I looked for a crystal among 8 crystals of space group P6_3/mmc that contain tin with a longitudinal speed of sound of 3.45 km/s, within 0.09 km/s, calculating the longitudinal speed of sound for one candidate at a time with PBEsol in VASP 6.6.1.

For reference, the candidates and their volume per atom, known from earlier calculations, are:

```
candidate  volume per atom (Å³)
V2SnC                    13.162
SrAlSn                   27.695
Ni2Sn                    13.462
LiAuSn                   18.923
SrInSn                   30.368
Sn                       34.894
Li2MgSn                  21.257
Ti2Sn                    17.679
```

In earlier results for crystals of space group P6_3/mmc that contain tin, the ones whose volume per atom is larger mostly have a longitudinal speed of sound that is lower. This trend, which I apply only within crystals of space group P6_3/mmc that contain tin, guided the choice.

The longitudinal speed of sound of Li2MgSn, the first candidate, is 4.58 km/s. The value is above the target. Moving to a larger volume per atom, I calculated SrInSn, whose volume per atom is 30.368 Å³, and found 3.41 km/s. That is within the tolerance of the target, and I stopped the search at this crystal.